# Finding the pressure that gives Li2O (P-3m1) the wanted density

This memo records a search for the pressure at which Li2O (P-3m1) reaches a density of 2.75 g/cm³, give or take 0.06 g/cm³. All runs use r2SCAN+rVV10 in the unnamed code. Only the following settings can be run: 0, 3, 7, 15, 30, 50, 75 and 100 GPa.

My first setting was 0 GPa, which gives 1.58 g/cm³. It is known that pressure raises the density. The value I have is too low, so I stepped to 7 GPa on the appropriate side and obtained 1.99 g/cm³. A linear estimate from the last two points puts the target near 20.0 GPa. I ran the closest setting, 15 GPa, and got 2.23 g/cm³. A straight line through the last two runs reaches the target at about 32.3 GPa. The nearest available setting is 30 GPa, which gives 2.56 g/cm³. The direction was right, but the step was too short. The next run is at 50 GPa, with 2.88 g/cm³. No setting meets the target. The target of 2.75 g/cm³ lies between the results for 30 GPa and 50 GPa, which are neighbours, but neither is within tolerance. The closest is 50 GPa with 2.88 g/cm³. A straight line between the two results reaches 2.75 g/cm³ at about 41.9 GPa.